### Searching among crystals that contain gallium for a crystal with a given volume per atom

I search 10 crystals that contain gallium for a volume per atom of 38.74 Å³, allowing 0.80 Å³. One candidate at a time, I compute the volume per atom with PBE in VASP.

The table lists the mean atomic mass, which I already have for all candidates.

| candidate | structure | mean atomic mass (u) |
|---|---|---|
| GaIr2 | fluorite | 151 |
| GaGeO4 | P-6m2 | 34 |
| GaAl3As4 | Pm-3m | 56 |
| AlGaN | P-6m2 | 37 |
| GaSb3 | Im-3m | 109 |
| Ga4PN3 | Amm2 | 44 |
| Ga2Te2S | P4/mmm | 85 |
| GaInTe3 | P6/mmm | 113 |
| Ga2PtCl4 | Amm2 | 68 |
| GaN | Cm | 42 |

I choose using a trend from earlier results for crystals that contain gallium: where the mean atomic mass is higher, the volume per atom is mostly larger as well.

My first choice is Ga4PN3, which gives 13.90 Å³. Too low. I move to a higher mean atomic mass and choose GaInTe3 (113 u), which gives 38.37 Å³. This is the crystal I was looking for, found after two runs.